Choosing the share of O replaced by Cl for a set distance to the site's neighbours in KNbO3 (R3m)

This search looks for the share of O replaced by Cl that gives KNbO3 (R3m) a distance to the site's neighbours of 2.6095 Å ± 0.0200 Å. The runs are made with SevenNet-0 in SevenNet. The available settings are limited to 0, 4.76, 8.33 and 16.67 %.

The search begins at 4.76 %, which gives 2.5291 Å. The result is too low, and one run cannot show the direction. So the next run is at 8.33 %, which gives 2.5408 Å. The step helped but did not reach the target. A further step to 16.67 % gives 2.5967 Å. The result is close enough to the target. No further runs are needed.